Search among 9 crystals of three elements for a formation energy of −0.73 eV/atom (tolerance 0.10 eV/atom). Each candidate run separately, r2SCAN+D3(BJ)-ATM in the unnamed code. Mean nearest-neighbour distance for each candidate, from earlier calculations:

\begin{tabular}{lr}
\hline
candidate & mean nearest-neighbour distance (Å) \\
\hline
AlIn5N6 (P31m) & 2.039 \\
ZnSn3O4 (Pmm2) & 2.097 \\
Sc4InN5 (I4/mmm) & 2.230 \\
ThSiO4 (I4\_1/amd) & 1.758 \\
YAgO2 (R-3m) & 2.109 \\
ZrTiO4 (I-4m2) & 1.980 \\
YTaO4 (P2\_1) & 2.034 \\
Mo3SnS8 (Imm2) & 2.429 \\
GaInS2 (R3m) & 2.430 \\
\hline
\end{tabular}

For crystals of three elements, earlier results give a trend: where the mean nearest-neighbour distance is larger, the formation energy is mostly higher. The choice of candidates follows this. The first candidate, ThSiO4, gives −3.65 eV/atom. To bring the result up, YAgO2 is calculated next, with a larger mean nearest-neighbour distance of 2.109 Å. It gives −2.50 eV/atom. Below target, so larger mean nearest-neighbour distance next: Mo3SnS8, mean nearest-neighbour distance 2.429 Å, gives −0.71 eV/atom. Accepted as the crystal looked for. Total: three runs.